# Identifying, among crystals of space group Im-3, a crystal with a specified lattice parameter a

The search covers 8 crystals of space group Im-3, of which one with a lattice parameter a of 7.47 Å, to within 0.01 Å, is required. Each candidate is calculated individually with PBE+U in VASP. The following table lists the candidates together with their known mean atomic mass.

```
candidate,mean atomic mass (u)
YAl4Ni3O12,28.2
CaCo3Pt4O12,59.5
YMn7O12,33.3
SrMn3Sn4O12,46.0
CaCr4Fe3O12,30.4
Mn3Cr4AgO12,33.6
SrCr4Ni3O12,33.2
LaMn4Co3O12,36.4
```

The choice is guided by a trend in earlier results for crystals of space group Im-3: those with a higher mean atomic mass mostly show a larger lattice parameter a.

For YAl4Ni3O12, the first candidate, the calculation yields 7.18 Å. Being too low, this value points to a crystal with a higher mean atomic mass. LaMn4Co3O12, with 36.4 u, is calculated next and gives 7.50 Å. A straight line through the preceding two results meets the target at a mean atomic mass of approximately 35.6 u. The candidate closest to this is Mn3Cr4AgO12, with 33.6 u, and it yields 7.47 Å. With this value, the crystal meets the target of 7.47 Å and the search is complete after three runs.